Goal: find the pressure that brings the volume per atom of MgO (Pm-3n) to 14.56 Å³ within 0.02 Å³, using PBEsol calculations in the unnamed plane-wave code. Only the following settings can be run: -2, -1, 0, 0.3, 0.7, 1.5, 3, 5 and 7.5 GPa.

My first setting was -1 GPa, which gives 14.71 Å³. Status: the value is too high. From physics, pressure lowers the volume per atom. I therefore ran 0.3 GPa next, which returned 14.52 Å³. From the last two runs, a linear estimate points to about 0.03 GPa, so I chose 0 GPa as the nearest available setting. It gives 14.56 Å³. That is within tolerance, so I stopped there.